### Searching among crystals of three elements for a set value of maximum atomic spin moment

We look for a crystal among 13 crystals of three elements whose maximum atomic spin moment is 3.8 μB, to within 0.2 μB. Each candidate is calculated in turn, using PBE+U in VASP 6.6.1. The volume per atom of each candidate is known from earlier calculations. The values are listed below.

```
candidate          volume per atom (Å³)
CoSbO3 (R3)                       12.25
Eu5Au2Bi (I4/mcm)                 33.64
K3V8O17 (Cm)                      13.09
EuCo3Sn2 (P6/mmm)                 18.24
CrOsO5 (C2/c)                     16.00
Rb3VF6 (I4/mmm)                   19.96
K2Ni3O4 (C2/c)                    14.68
EuCd4Cu (P-62m)                   23.32
CaCo3O4 (P4_2mc)                  11.49
EuAl2Se4 (Cccm)                   27.34
RbMnO2 (P1)                       18.10
Na3Fe2F7 (I4/mmm)                 14.13
Mn3SiO5 (C2/m)                    11.96
```

Earlier results indicate a rule for crystals of three elements. Those with a larger volume per atom mostly show a larger maximum atomic spin moment. The search relies on this rule. The search begins with K3V8O17, which gives a maximum atomic spin moment of 1.8 μB. Too low, so we move to a larger volume per atom. The candidate is EuCo3Sn2, at 18.24 Å³. The calculation yields 6.8 μB. From a linear estimate through the last two points, the target lies at a volume per atom of about 15.15 Å³. K2Ni3O4, at 14.68 Å³, comes closest and returns 1.8 μB. A straight line through the last two results puts the target at a volume per atom of about 16.10 Å³. Of the crystals left, CrOsO5 comes nearest with 16.00 Å³, and it gives 2.0 μB. The value is below the target. The next candidate needs a larger volume per atom. RbMnO2 has 18.10 Å³ and gives 3.8 μB. This matches the target of 3.8 μB within the tolerance. It is the crystal that was sought.